We want to know the share of S replaced by Te at which Ga2S3 (Cc) has a Debye temperature of 220.6 K, to within 6.0 K. The runs below were done with PBE in the unnamed plane-wave code. Keep in mind that runs exist for 0, 33.3, 66.7, 83.3 and 100 % only.

We start at 66.7 %, which gives 180.8 K. Too low. Since one point says nothing about the direction, we make a second run at 83.3 %, which gives 177.9 K. Wrong direction. The next run is on the other side, at 0 %, and gives 296.5 K. The target lies between the results at 0 % and 66.7 %, so the next run is at 33.3 %, between the two. It gives 220.3 K. With this result the target of 220.6 K is met, and the search ends. An interpolation between the runs suggests that exactly 220.6 K corresponds to about 33.2 %.